**Looking through crystals that contain rhodium for a suitable net spin moment per atom**

This part looks for a crystal among 15 crystals that contain rhodium whose net spin moment per atom is 1.09 μB, with a tolerance of 0.05 μB. Candidates are calculated one after the other with PBE, using GPAW 26.7.0. For each candidate, the volume per atom has been calculated before, and the values are given in the table below.

| candidate | structure | volume per atom (Å³) |
|---|---|---|
| Fe3RhN | Pm-3m | 11.46 |
| Co9RhIr2 | P-62m | 12.10 |
| MnRh2Ge | Heusler | 14.11 |
| MnRh2Si | Heusler | 13.51 |
| CuPd2Rh3 | P-62m | 14.37 |
| MnNiRhSi | F-43m | 12.67 |
| CoNiRh4S8 | F-43m | 16.44 |
| Co2RhRu | P4/mmm | 12.40 |
| CoRh | P-3m1 | 12.79 |
| CoRh | WC type | 12.91 |
| CrRh3 | Cu3Au type | 13.69 |
| MnNiRhPb | F-43m | 15.71 |
| Co9Rh2Ir | P-62m | 12.05 |
| CeIn5Rh | P4/mmm | 23.88 |
| CoRh | C2/m | 12.77 |

Earlier results for crystals that contain rhodium show that those with a larger volume per atom mostly have a lower value of the net spin moment per atom. This was used to guide the choice of candidates.

The search starts with CoRh (P-3m1), which gives 0.00 μB.

The result lies below the target, so Fe3RhN is tried next, as its volume per atom is smaller (11.46 Å³). It gives 1.76 μB.

A straight line through the two latest results points to a volume per atom near 11.97 Å³. The remaining candidate closest to this is Co9Rh2Ir (12.05 Å³). The calculation yields 1.42 μB.

The result lies above the target, so CoRh (C2/m) is tried next, as its volume per atom is larger (12.77 Å³). It gives 1.09 μB.

This matches the target of 1.09 μB within the tolerance, so the search among the crystals ends here.